Using r2SCAN in VASP, candidates from 12 crystals of space group Pm that contain sulfur are calculated one after another to find a density of 7.8 g/cm³, within 0.2 g/cm³. The table below lists the mean atomic mass, already known, for each candidate.

| candidate | mean atomic mass (u) |
|---|---|
| Pb8Te3SeS4 | 140.48 |
| Mg3Zn2CdS6 | 42.37 |
| Cd3Hg3Te4S2 | 126.13 |
| ZnCd3TeSe2S | 90.03 |
| Y2Tl2S3O | 87.34 |
| Mg3ZnSe2S2 | 45.04 |
| Mg2ZnCdS2O2 | 40.31 |
| Zr3Si4SnS2O14 | 33.03 |
| Pb8Se5S3 | 134.29 |
| Li4Cd2GeSnS8 | 43.77 |
| Mg3ZnSeS3 | 39.18 |
| MgHg3S4 | 94.29 |

In earlier results for crystals of space group Pm that contain sulfur, the density is mostly higher where the mean atomic mass is higher. This is used to choose the next candidate. The first candidate is Cd3Hg3Te4S2, with a density of 6.5 g/cm³. The value lies below the target, so the search turns to a higher mean atomic mass and takes Pb8Te3SeS4, at 140.48 u. This gives 7.8 g/cm³. This crystal is the one the search was looking for, found after two runs.